Among 11 crystals that contain antimony, we look for one whose band gap is 3.588 eV, to within 0.100 eV. Each candidate is calculated separately with rSCAN, using VASP 6.6.1. The crystal structures were not relaxed with the same method. That step had already been done with r2SCAN.

We already know the mean atomic mass of each crystal, and the table gives these values.

```
candidate     structure  mean atomic mass (u)
In8AuSb            C222                123.73
Ba2BiSbO6          C2/m                 70.14
Al3InSbAs3           Cm                 67.79
Ga2In2Sb3As          Pm                101.16
Zn2Ge2SbP3           C2                 61.34
NaSbO3              R-3                 38.55
ZnSnSbP              Cc                 84.21
Rb2NaSbCl6        Fm-3m                 52.84
Ca8BiSb3O2         Amm2                 66.21
ScAl2GaSb4           Cm                 81.96
AlGa2InSbAs3         Cm                 78.47
```

Among crystals that contain antimony, a higher mean atomic mass has mostly gone together with a smaller band gap in earlier results. This helps us decide which candidate to try next.

We begin with Al3InSbAs3, which gives 1.156 eV. That lies below the target, so we look for a lower mean atomic mass. The choice is NaSbO3, whose mean atomic mass is 38.55 u, and the result is 3.529 eV. This is close enough to the target, so we have found the crystal in question.